So, for SiGeN2O (Cm): which strain along [001] under uniaxial stress brings its uniaxial stress to -3.0 GPa, to within 0.6 GPa? We'll work it out with PBEsol, using VASP. Keep in mind that the choices are -2.4, -1.2, +1.2 and +2.4 %. We can't do a run at any other setting.

Starting at -2.4 %, we get -6.2 GPa. The value so far is too low, and we know that more stretching needs more tensile stress. That points us to +1.2 %, which gives 3.2 GPa. The linear estimate from the last two runs puts the target at about -1.2 %. At -1.2 %, the nearest option, we get -3.2 GPa. That's within the tolerance of the target, so we can stop here.